We now use SIESTA and PBE to find out at what pressure the density of ScGa2InO6 (P3m1) comes to 5.51 g/cm³, allowing a tolerance of 0.01 g/cm³. Only the following settings are available for the runs: 0, 2, 4 and 6 GPa.

Starting at 0 GPa, we obtain 5.45 g/cm³.

At the moment the value is too low. It helps to recall that pressure raises the density. Following this, we choose 2 GPa, and the result is 5.51 g/cm³. That is close enough to the target of 5.51 g/cm³, and we can stop.